The task is to find, among 9 crystals of space group P-6m2, one whose formation energy is −1.5983 eV/atom within 0.0900 eV/atom. Calculations use MACE-MPA-0 in MACE, one crystal at a time. Known mean nearest-neighbour distance of the candidates, from earlier calculations, is listed below.

| candidate | mean nearest-neighbour distance (Å) |
|---|---|
| HfW4C5 | 2.20 |
| Cr3Co3Ge2 | 2.41 |
| ZnIn2GeO6 | 1.98 |
| MnMoN2 | 2.10 |
| CoAg3 | 2.78 |
| Cu3Au | 2.59 |
| In2CuSnO6 | 2.03 |
| SnSiO4 | 1.70 |
| Lu2ScGaO6 | 2.05 |

Among crystals of space group P-6m2, a larger mean nearest-neighbour distance has mostly gone with a higher formation energy in earlier results, and the choice follows this. First: In2CuSnO6, with a formation energy of −1.3795 eV/atom. Above the target. A smaller mean nearest-neighbour distance is tried with ZnIn2GeO6 (1.98 Å), which gives −1.5811 eV/atom. This is the crystal that was sought, and the search ends.